The task is to find, among 13 crystals that contain lead, a crystal with a minimum direct gap of 1.034 eV. The tolerance is 0.090 eV. The calculations use optB88-vdW in VASP, one candidate at a time. All structures had already been relaxed with r2SCAN. This is a different method from the one used for the values. The mean atomic mass of all candidates is already available. It is listed below.

```
candidate           mean atomic mass (u)
BaHf2PbO6 (P4/mmm)                  79.8
GePb4Te5 (R-3m)                    153.9
Rb2GePbO4 (C2)                      64.3
HfTiPb2O6 (P4/mmm)                  73.7
Ag2GePbSe4 (Ama2)                  101.4
Cd2Pb2TeS3 (R3m)                   107.9
K2GePbO4 (C2)                       52.8
ScPb2SbO6 (P4/mmm)                  67.7
Ag2GePbS4 (Ama2)                    78.0
Cs2GePbO4 (C2)                      76.2
Ag2GePbO4 (Ama2)                    69.9
Mg2PbSe2S (Cmc2_1)                  74.3
Zn5PbTe6 (P3m1)                    108.3
```

Within crystals that contain lead, crystals with a higher mean atomic mass mostly show a smaller minimum direct gap. This comes from earlier results. It guides which candidate we try. We start with HfTiPb2O6. The calculation gives 1.709 eV. Since the result is too high, the next candidate has a higher mean atomic mass. It is Ag2GePbSe4, whose mean atomic mass is 101.4 u. The calculation gives 1.090 eV. This value is close enough to 1.034 eV. The search is complete after two runs.